Task: among 12 crystals that contain chlorine, find one with a minimum direct gap of 3.0 eV, within 0.2 eV. Each candidate is calculated separately with PBE+D3 in Quantum ESPRESSO 7.5. Below, the known mean atomic mass of each candidate is listed:

```
candidate	structure	mean atomic mass (u)
CdCl2	R-3m	61.10
MgCl2	R-3m	31.74
Cs2Sn2Br3Cl3	P-4m2	84.93
KCl	rock salt	37.27
BiClO	P4/nmm	86.81
LiCl	rock salt	21.20
AgCl	rock salt	71.66
LiCl	wurtzite	21.20
Ca3PCl3	Pm-3m	36.79
NaCl	rock salt	29.22
BaLiCl3	cubic perovskite	50.12
CuCl	wurtzite	49.50
```

To pick the next candidate, we use a trend seen in earlier results for crystals that contain chlorine: a higher mean atomic mass mostly comes with a smaller minimum direct gap.

As a first candidate, LiCl (wurtzite) gives 6.1 eV.

Too high. A higher mean atomic mass is needed, so BaLiCl3 (50.12 u) is next, giving 4.4 eV.

Drawing a straight line through the last two results gives a mean atomic mass of about 73.94 u. The closest remaining candidate is AgCl, at 71.66 u, which gives 3.1 eV.

Here the search ends, since this is the crystal we wanted.